I have 11 crystals that contain copper to choose from, and I want one with a maximum zone-centre phonon frequency without LO shift of 657 cm⁻¹ within 10 cm⁻¹. I compute the maximum zone-centre phonon frequency without LO shift for one candidate at a time, with MACE-MPA-0 in MACE 0.3.16. Earlier calculations already provide the mean nearest-neighbour distance of each candidate. I list these values here.

| candidate | structure | mean nearest-neighbour distance (Å) |
|---|---|---|
| Th2Cu | I4/mcm | 3.044 |
| YCuSO | Pmm2 | 2.192 |
| In3Cu5O4 | C2/m | 2.001 |
| Ti3Al2Cu | P2/m | 2.735 |
| Cu3AgRh2 | Pm | 2.615 |
| InCuAgPd | F-43m | 2.784 |
| Al3Cu4AgPt2 | Cm | 2.509 |
| NiCu4Ag | Cm | 2.563 |
| Ni3Cu5 | Cm | 2.511 |
| Al6Cu5Ag | Pmmm | 2.621 |
| BaCuO2 | Cmmm | 2.179 |

I used a trend from earlier results for crystals that contain copper. Those with a larger mean nearest-neighbour distance mostly have a lower maximum zone-centre phonon frequency without LO shift.

I started with Al3Cu4AgPt2. Its maximum zone-centre phonon frequency without LO shift comes out as 371 cm⁻¹. The value is below the target. I therefore chose In3Cu5O4, with its smaller mean nearest-neighbour distance of 2.001 Å, and got 653 cm⁻¹. This crystal is the one that matches the target of 657 cm⁻¹, so the search is complete.